The task is to find the pressure that gives Sc4S3O3 (P2/m) a volume per atom of 14.632 Å³. The result may differ from the target by 0.080 Å³. Each run uses r2SCAN in the unnamed plane-wave code. The available settings are limited to 0, 4, 8 and 12 GPa.

The search starts at 12 GPa. The result is 14.227 Å³. At this point the value is too low. The relevant fact is that pressure lowers the volume per atom. This points to 4 GPa as the next setting. The run gives 15.143 Å³. A linear estimate from the last two runs puts the target near 8.5 GPa. The closest setting that can be used is 8 GPa. The run there gives 14.650 Å³. This value is close enough to 14.632 Å³. The search ends after three runs.